The aim of this numerical experiment is to find the number of layers at which the band gap of GeSe (Pnma) reaches 0.808 eV, within 0.020 eV, using vdW-DF-cx calculations in VASP 6.6.1. All calculations start from crystal structures that had been relaxed beforehand with rev-vdW-DF2. The setup permits computations at 1, 2, 3 and 4 layers, and no further settings are included in the series.

We begin at 2 layers, where the calculation yields 0.965 eV. The first value is above the target, and to learn which direction to take, we perform a second run at 3 layers, where the result is 0.872 eV.

The change moved the value toward the target without reaching it. The next run is therefore made further on, at 4 layers, and yields 0.804 eV. The run at 4 layers gives 0.804 eV, which is within the tolerance, so the search is complete after three runs.